Task: which of 16 tungsten vacancies in crystals that contain sulfur has a defect formation energy of 6.63 eV, within 0.07 eV? We calculate the defect formation energy with PBE+D3(BJ) in the unnamed code, one candidate at a time. Earlier calculations provide one more number per candidate, the maximum shift of a host atom. See the table.

| candidate | crystal structure | defect | max. shift of a host atom (Å) |
|---|---|---|---|
| W3MoS8 | Imm2 | W vacancy (site 1 of 2), cell of 23 atoms | 0.045 |
| NbWSe2S2 | P3m1 | W vacancy, cell of 23 atoms | 0.113 |
| WS2 | P6_3/mmc | W vacancy, +2.4% biaxial strain in the (0001) plane, cell of 23 atoms | 0.084 |
| NbWTeS3 | P3m1 | W vacancy, cell of 23 atoms | 0.087 |
| NbW3S8 | Pmm2 | W vacancy (site 2 of 3), cell of 23 atoms | 0.091 |
| VWS4 | P-6m2 | W vacancy, cell of 23 atoms | 0.066 |
| VWSe2S2 | P3m1 | W vacancy, cell of 23 atoms | 0.112 |
| W3MoTe4S4 | Pm | W vacancy (next to 2 Mo, 1 S and 5 Te), cell of 23 atoms | 0.424 |
| ReW2MoS8 | Pmm2 | W vacancy (site 1 of 2), cell of 23 atoms | 0.089 |
| WSeS | C2/m | W vacancy (site 1 of 2), cell of 23 atoms | 0.478 |
| W2SeS3 | P3m1 | W vacancy (next to 6 S), +1% biaxial strain in the (0001) plane, cell of 23 atoms | 0.083 |
| NbW3Se6S2 | Cm | W vacancy (site 1 of 3), cell of 23 atoms | 0.401 |
| NbW2MoS8 | Pmm2 | W vacancy (site 2 of 2), cell of 23 atoms | 0.079 |
| WMoS4 | P-3m1 | W vacancy, cell of 47 atoms | 0.077 |
| NbWS4 | P-6m2 | W vacancy, cell of 23 atoms | 0.084 |
| WMoSe2S2 | Cm | W vacancy, cell of 35 atoms | 0.106 |

Earlier results for tungsten vacancies in crystals that contain sulfur show a pattern. Those with a larger maximum shift of a host atom mostly have a lower defect formation energy. This guides our choice.

The search begins with the W vacancy in NbW3Se6S2, which gives 4.83 eV. Too low. We move to a smaller maximum shift of a host atom and choose the W vacancy in NbWSe2S2, whose maximum shift of a host atom is 0.113 Å. The result is 5.22 eV. This is too low. So we pick a crystal with a smaller maximum shift of a host atom: the W vacancy in W3MoS8, with 0.045 Å. It gives 6.67 eV. This matches the target of 6.63 eV. The search ends here.